Reaching a chosen density in SrRuO3 (I4/mcm) by adjusting biaxial strain in the (001) plane

Our aim is to tune the biaxial strain in the (001) plane until the density of SrRuO3 (I4/mcm) equals 6.36 g/cm³ within 0.01 g/cm³, with every step computed using MACE-MPA-0 in MACE 0.3.16. The calculations, however, can only be carried out at -3, -2, -1 and 0 %, and at no other settings.

The search opens with a run at 0 %, and the result is 6.26 g/cm³. The result up to this point is too low. It is known that stretching a crystal usually lowers its density, so the setting has to be shifted accordingly, and with -1 % the calculation gives 6.31 g/cm³. The linear estimate based on the two most recent runs is about -2.0 %. Since -2 % is the nearest setting available, we calculate there and find 6.36 g/cm³. Since this is within the tolerance, no further runs are needed, and the search ends after three runs.